The search covers 11 crystals of space group Cm that contain oxygen. Density of states near the Fermi level is calculated successively with PBE in Quantum ESPRESSO 7.5 until a value within 0.020 states/eV per atom of 0.661 states/eV per atom is found. Mean atomic mass is already known for each candidate:

```
candidate  mean atomic mass (u)
Cd2CuGeO4                  53.1
Ti2BiSbO6                  52.2
Y3TiO6                     41.1
Mg2CuGeO4                  31.1
MnFeSb2O6                  45.0
Mn2BiSbO6                  53.7
FeRuBi2O6                  67.1
MgCu3O4                    34.9
MnFeAs2O6                  35.7
BeCu3O4                    33.0
MgCuO2                     30.0
```

For crystals of space group Cm that contain oxygen, earlier results indicate that the density of states near the Fermi level is mostly lower where the mean atomic mass is higher. Candidates are selected accordingly.

The search starts with FeRuBi2O6, which gives 0.480 states/eV per atom.

Since the value is below the target, Mn2BiSbO6 is chosen for its lower mean atomic mass (53.7 u). Result: 0.141 states/eV per atom.

With Mn2BiSbO6, the search moved away from the target, showing that mean atomic mass is not all that counts. Since the value is below the target, MgCuO2 is chosen for its lower mean atomic mass (30.0 u). Result: 0.677 states/eV per atom.

Search complete: this crystal meets 0.661 states/eV per atom.